## Searching crystals of two elements for a chosen degree of spin polarisation near the Fermi level

This search goes through 11 crystals of two elements to find one with a degree of spin polarisation near the Fermi level of 17 %, within 2 %. The degree of spin polarisation near the Fermi level is calculated with SCAN in VASP, one candidate at a time. For the geometry, the structures were taken as relaxed earlier with r2SCAN.

The following table shows the mean atomic mass of each candidate, known in advance.

```
candidate,mean atomic mass (u)
V3Cu (Pm-3n),54
ZrMn2 (cubic Laves),67
CrTe (NiAs type),90
AlCo (P2_13),43
CoPd3 (P6_3/mmc),95
CoNi3 (P6_3/mmc),59
LuNi5 (P6/mmm),78
Ti3Cu4 (I4/mmm),57
CoGe (P2_13),66
CoCu3 (P6_3/mmc),62
Ni3Pt (Cu3Au type),93
```

Since earlier results for crystals of two elements show that a higher mean atomic mass mostly comes with a higher degree of spin polarisation near the Fermi level, the mean atomic mass gives us a hint about where to look. The first candidate is LuNi5, and its degree of spin polarisation near the Fermi level comes out as 52 %. The value lies above the target. A crystal with a lower mean atomic mass is therefore next: CoNi3, whose mean atomic mass is 59 u. It gives 79 %. Here CoNi3 breaks the rule of thumb, since its result lies further from the target. This shows that mean atomic mass is not everything, so we keep searching. Because the result is too high, we choose AlCo, whose mean atomic mass of 43 u is lower. Its result is 18 %. Here AlCo reaches 18 % and meets the target. In total, three runs were needed.